### How the pressure can bring WMoSeS3 (P3m1) to a wanted volume per atom

To find out at which pressure the volume per atom of WMoSeS3 (P3m1) equals 17.202 Å³ to within 0.050 Å³, a series of PBE+D3(BJ) calculations was run in VASP 6.6.1. Only the settings 0, 1, 2 and 3 GPa were available for the runs.

The first run, at 0 GPa, gives 17.922 Å³. Physics gives a clear hint here: pressure lowers the volume per atom. With the value too high, the next setting to try was 1 GPa, and it produced 17.600 Å³.

According to a straight line through the last two points, the target lies at about 2.2 GPa. The nearest setting that can be used is 2 GPa, which gives 17.335 Å³. Because the last step was in the right direction but too small, 3 GPa was tried next, further along, and it gives 17.102 Å³. Neither 2 GPa nor 3 GPa meets the tolerance, although the target of 17.202 Å³ lies between their results and the two settings are neighbours. The closest result is 17.102 Å³, from 3 GPa. Drawing a straight line between both results gives about 2.6 GPa for the target.